# Tuning the density of SiGe2Sn3N8 (Pm) by biaxial strain in the (001) plane

The aim is to find the biaxial strain in the (001) plane that gives SiGe2Sn3N8 (Pm) a density of 5.485 g/cm³, to within 0.010 g/cm³. Runs with r2SCAN in VASP 6.6.1 settle the question. Runs are available only at the following settings: -2, -1, 0, +1 and +2 %.

At 0 %, the starting point, the result is 5.397 g/cm³. The value so far is too low. Since stretching a crystal usually lowers its density, the next setting to try is −1 %, and it gives 5.454 g/cm³. A straight line through the last two runs reaches the target at about −1.5 %. The nearest available setting is −2 %, which gives 5.515 g/cm³. No setting meets the tolerance. The target of 5.485 g/cm³ lies between the results for −2 % and −1 %, but neither is close enough. The closest is −2 %, with 5.515 g/cm³. A straight line between the two results reaches 5.485 g/cm³ at about −1.5 %.